### Finding the share of Hg replaced by Zn that gives Hg4Te3S (Pmm2) a target mean nearest-neighbour distance

At which share of Hg replaced by Zn does the mean nearest-neighbour distance of Hg4Te3S (Pmm2) reach 2.48 Å, within 0.01 Å? Calculations with PBEsol in the unnamed code answer this. Calculations are available only at the following settings: 0, 25, 50, 75 and 100 %.

The search begins at 25 %, with a result of 2.59 Å. The result exceeds the target. A second run at 75 %, needed to find the direction, yields 2.50 Å. Continuing in the same direction, the run at 100 % yields 2.48 Å. This lies within the tolerance of the target, so the search ends after three runs.